Among 8 crystals of four elements, one is sought whose density equals 3.802 g/cm³ within 0.200 g/cm³. The candidates are calculated one after the other with CAM-B3LYP in VASP. The table below lists the mean atomic mass of each candidate, which is already known.

```json
[
  {"candidate": "Al2GaAg3S6", "structure": "P31m", "mean atomic mass (u)": 53},
  {"candidate": "MgZrInIr", "structure": "F-43m", "mean atomic mass (u)": 106},
  {"candidate": "MgZrTlIr", "structure": "F-43m", "mean atomic mass (u)": 128},
  {"candidate": "ZnCu2GeSe4", "structure": "I-42m", "mean atomic mass (u)": 73},
  {"candidate": "MgZrAlIr", "structure": "F-43m", "mean atomic mass (u)": 84},
  {"candidate": "Zn2AlAgS4", "structure": "I-42m", "mean atomic mass (u)": 49},
  {"candidate": "AlCd2AgS4", "structure": "I-42m", "mean atomic mass (u)": 61},
  {"candidate": "Al2CuAuSe4", "structure": "I-4", "mean atomic mass (u)": 79}
]
```

The choice is guided by earlier results for crystals of four elements: where the mean atomic mass is higher, the density is mostly higher as well. Starting with Al2CuAuSe4, the calculated density is 5.608 g/cm³. Since the value is too high, a candidate with a lower mean atomic mass is chosen, namely AlCd2AgS4 (61 u). The calculation gives 4.292 g/cm³. The last two results suggest, by a linear estimate, a mean atomic mass of about 54 u. Al2GaAg3S6 is closest among those left, at 53 u. It yields 4.692 g/cm³. For Al2GaAg3S6, the result moved in the wrong direction, which shows that the mean atomic mass is not the sole guide. The search is continued. Since the value is too high, a candidate with a lower mean atomic mass is chosen, namely Zn2AlAgS4 (49 u). The calculation gives 3.938 g/cm³. This lies within the tolerance, and the crystal is accordingly the one sought.